The formation energy of crystals that contain selenium and the search for a specified value

Which of 11 crystals that contain selenium has a formation energy of -0.3268 eV/atom, to within 0.0100 eV/atom? To answer this, candidates are calculated one after another with RPBE+D3 in VASP. The volume per atom of each candidate is known from earlier calculations and is listed below.

| candidate | structure | volume per atom (Å³) |
|---|---|---|
| AlGaIn2Se6 | P-6m2 | 25.245 |
| BiSbTe2Se | R3m | 32.255 |
| Bi2SeS2 | P2/m | 27.731 |
| Bi2TeSeS | Pm | 30.500 |
| Al4SeS3 | P-6m2 | 22.806 |
| Ga2TeSe | R3m | 28.353 |
| Bi2Te2Se | P2/m | 33.560 |
| In2TeSe | R3m | 33.877 |
| Cu2ZnSnSe4 | I-4 | 23.122 |
| KLiH2Se2 | P-4m2 | 22.814 |
| Al2TeSe | R3m | 28.570 |

Earlier results for crystals that contain selenium show that those with a larger volume per atom mostly have a higher formation energy. This guides the choice of candidates.

1. Cu2ZnSnSe4 is calculated first. Its formation energy is -0.3905 eV/atom.
2. Since the result is too low, the search moves to a larger volume per atom. The candidate AlGaIn2Se6, whose volume per atom is 25.245 Å³, gives -0.5083 eV/atom.
3. Contrary to expectation, the result for AlGaIn2Se6 moves away from the target. Since the volume per atom does not account for everything, the search is continued. Since the result is too low, the search moves to a larger volume per atom. The candidate Bi2TeSeS, whose volume per atom is 30.500 Å³, gives -0.3304 eV/atom.

The search among the crystals is therefore complete, with this crystal meeting the target of -0.3268 eV/atom.